### Screening of crystals of two elements for a chosen longitudinal speed of sound

I searched 12 crystals of two elements for a longitudinal speed of sound of 4.1 km/s within 0.1 km/s. The longitudinal speed of sound of each candidate was computed individually with PET-OMAD-S in UPET 0.3.1. I list below the mean nearest-neighbour distance of the candidates, as known from earlier calculations.

| candidate | structure | mean nearest-neighbour distance (Å) |
|---|---|---|
| HfAl3 | Cu3Au type | 2.8683 |
| KW3 | Fm-3m | 2.8131 |
| PdAs2 | Pa-3 | 2.4575 |
| PtSn | NiAs type | 2.7298 |
| CaH2 | fluorite | 2.3156 |
| PtSi | Pnma | 2.4169 |
| LaSe | rock salt | 3.0100 |
| Ta3V | Fm-3m | 2.7818 |
| GaRh | CsCl type | 2.5875 |
| Si9C | I-4 | 2.1300 |
| PtSi | CsCl type | 2.6433 |
| SiGe | R-3m | 2.3720 |

The choice was guided by earlier results for crystals of two elements, in which a larger mean nearest-neighbour distance mostly came with a lower longitudinal speed of sound.

I began with PtSn, which gave 3.9 km/s. With the result too low, a smaller mean nearest-neighbour distance was called for, and PtSi (CsCl type) (2.6433 Å) came next, giving 4.0 km/s. With this result inside the tolerance, this crystal is the one sought, found after two runs.